# Finding the biaxial strain in the (100) plane that gives TiTaCo6 (P4/mmm) the wanted density

This search concerns TiTaCo6 (P4/mmm). We want the biaxial strain in the (100) plane at which its density is 9.88 g/cm³, within 0.02 g/cm³. All runs use PBE in VASP. The available settings are 0, +1.5, +3 and +4.5 %. No other values can be used.

The search starts at 0 %, with a result of 10.18 g/cm³. The current value is too high. Because stretching a crystal usually lowers its density, the next setting is +3 %. This run gives 9.96 g/cm³. A straight line through the last two runs reaches the target at about +4.1 %. The nearest available setting is +4.5 %. It gives 9.87 g/cm³. This lies within the tolerance. The search took three runs.